The target is a band gap of 0.837 eV, within 0.100 eV, among 10 crystals that contain tin. The band gap is obtained for one candidate at a time from r2SCAN calculations in VASP 6.6.1. The volume per atom of each candidate is known from earlier calculations and is listed below.

```
candidate   structure  volume per atom (Å³)
SiGeSn2O8        Pmmn                 10.33
Si3Ge3SnC        Pmm2                 19.37
GeSn3O8          Pmmm                 11.47
CoAuSn2         P-3m1                 19.29
Hf2Sn2S5O3         Cm                 19.00
ZrSnPb2O6        Pmm2                 14.24
Cd2SnO4          Imma                 14.14
MgGe2SnN4          Cm                 13.44
SrCaSn2O6       Fm-3m                 13.24
V3Sn         P6_3/mmc                 15.40
```

Within crystals that contain tin, earlier results show a smaller band gap mostly accompanying a larger volume per atom, which guides the selection. The search begins with GeSn3O8, which gives 1.538 eV. As the value exceeds the target, the next candidate is chosen with a larger volume per atom. This is MgGe2SnN4 (13.44 Å³), which yields 1.230 eV. A straight line through the last two results puts the target at a volume per atom of about 15.95 Å³. Of the remaining candidates, V3Sn comes nearest (15.40 Å³), and it gives 0.000 eV. A straight line through the last two results puts the target at a volume per atom of about 14.07 Å³. Cd2SnO4 comes nearest among those left, at 14.14 Å³. It gives 0.800 eV. The result matches the target of 0.837 eV, so this is the crystal that was looked for.